# Finding the biaxial strain in the (001) plane at which ZnO2 (Pa-3) reaches a set density

The aim is the biaxial strain in the (001) plane at which the density of ZnO2 (Pa-3) comes to 5.486 g/cm³, within 0.009 g/cm³. The runs use HSE06 in the unnamed code. No setting other than 0, +1, +2 and +3 % can be run.

The first run, at +2 %, gives 5.426 g/cm³.

The value so far is too low. Since stretching a crystal usually lowers its density, the next run uses +1 %, which gives 5.487 g/cm³. The target is reached at +1 % with 5.487 g/cm³, after two runs in total.